The question is which of the 10 crystals that contain titanium reaches a density of 9.09 g/cm³ within 0.40 g/cm³. Each candidate gets its own calculation with PBEsol in VASP 6.6.1.

The candidates and their known mean atomic mass are as follows:

```
candidate   structure  mean atomic mass (u)
TiSnSe           P3m1                  81.8
BaTi2PbO6          Pm                  53.6
TiAl4CoNi2         Pm                  41.5
TiTaNbN3        P-62c                  60.6
Ti3GeC2      P6_3/mmc                  40.0
TiAl2Co3       P4/mmm                  46.4
Hf3TiAl2C2      P-3m1                  82.7
Ti3MoN2            Pc                  44.6
TiCo4Ir2W        Amm2                 106.5
TiIr7           Fm-3m                 174.2
```

Earlier results for crystals that contain titanium show that a higher mean atomic mass mostly goes with a higher density. This guides the choice among the candidates. The first candidate is Ti3MoN2. Its density comes out at 6.11 g/cm³. Since this falls short of the target, the search moves to a higher mean atomic mass. TiTaNbN3 has 60.6 u and gives 9.28 g/cm³. This crystal matches the target. The search ends after two runs.